The question here is which of 12 crystals of space group I-4m2 has a maximum zone-centre phonon frequency without LO shift of 638.70 cm⁻¹, within 20.00 cm⁻¹. The maximum zone-centre phonon frequency without LO shift is calculated one candidate at a time with PET-OMAD-S in UPET.

The table below lists the known mean atomic mass for each of the candidates.

```
candidate   mean atomic mass (u)
YSc2AlN4                   32.73
GeSb2S4                    63.48
In3As2N                    84.72
ZrSi4Ge5                   56.67
TiTaNb2C4                  57.83
Si4Ge5Sn                   59.42
PbBi2Te4                  162.22
In3SbAs2                  102.68
AlIn2SbAs2                 88.04
In3SbP2                    88.03
Si9Sn                      37.15
GaIn4SbAs4                 95.05
```

Among crystals of space group I-4m2, the maximum zone-centre phonon frequency without LO shift has mostly been found to decrease as the mean atomic mass becomes higher in earlier results, so this helped decide which candidate to try next.

The first candidate is Si9Sn, and its maximum zone-centre phonon frequency without LO shift comes out as 488.52 cm⁻¹.

This is too low, so the next candidate has a lower mean atomic mass: YSc2AlN4, with 32.73 u. It gives 629.02 cm⁻¹.

YSc2AlN4 reaches the target, with a value of 629.02 cm⁻¹. In total, two runs were needed.